At which strain along [010] under uniaxial stress does the minimum direct gap of SiO2 (C222_1) reach 7.41 eV, within 0.01 eV? Calculations with HSE06@PBE in GPAW answer this. Before these calculations, each structure was relaxed with PBEsol. Runs are possible only at 0, +1.5, +3 and +4.5 %.

The search starts at 0 % with a result of 7.45 eV. The value from the first run, made at an end of the range, is too high. The settings left all lie on one side. The next run uses +3 % and yields 7.38 eV. Drawing a straight line through the last two runs puts the target at about +1.7 %. The run at +1.5 %, nearest to it, gives 7.41 eV. The tolerance is met, which completes the search after three runs.